Locating a crystal of a given density of states near the Fermi level among crystals that contain hafnium

We ask which of 9 crystals that contain hafnium has a density of states near the Fermi level of 0.269 states/eV per atom, within 0.050 states/eV per atom, and calculate the density of states near the Fermi level one candidate at a time with PBE in CP2K. Previous calculations supply the mean nearest-neighbour distance for each candidate, listed here.

| candidate | structure | mean nearest-neighbour distance (Å) |
|---|---|---|
| HfNiSi2 | Pmma | 2.447 |
| HfTi | Cmmm | 2.949 |
| Zr2HfZn | Heusler | 2.983 |
| HfTiC | R3m | 2.175 |
| HfGe2 | Cmcm | 2.719 |
| CaHfPd4P4 | C2/m | 2.419 |
| Hf2AlCu | P4/mmm | 2.858 |
| Zr2HfIn | Heusler | 3.068 |
| Hf5Cd | P-62m | 3.141 |

Earlier work on crystals that contain hafnium shows the density of states near the Fermi level mostly rising together with the mean nearest-neighbour distance, so candidates with a larger mean nearest-neighbour distance are expected to have a higher density of states near the Fermi level. For Zr2HfZn, the first candidate, we obtain a density of states near the Fermi level of 1.217 states/eV per atom. Since the value lies above the target, we choose a smaller mean nearest-neighbour distance and calculate HfNiSi2 (2.447 Å), which gives 0.428 states/eV per atom. A linear estimate from the last two results suggests a mean nearest-neighbour distance of about 2.339 Å. Among those left, CaHfPd4P4 is closest with 2.419 Å. Its result is 0.303 states/eV per atom. It is the crystal the search is after, so no further candidate is checked.